At which strain along [0001] under uniaxial stress does the uniaxial stress of BaTiNi2Sb2 (R3m) reach 0.8 GPa, within 0.2 GPa? This section answers the question with PBEsol calculations in Quantum ESPRESSO 7.5. Calculations are available at -2, -1, +1 and +2 % and at no other settings.

The first run, at -1 %, gives -0.8 GPa.

At this point the value is too low. It is known that more stretching needs more tensile stress, so the search moves to +2 %. The result there is 1.5 GPa.

The last two runs define a straight line, which crosses the target at about +1.1 %. At +1 %, the nearest available setting, the result is 0.7 GPa.

Since this is close enough to 0.8 GPa, the search is complete.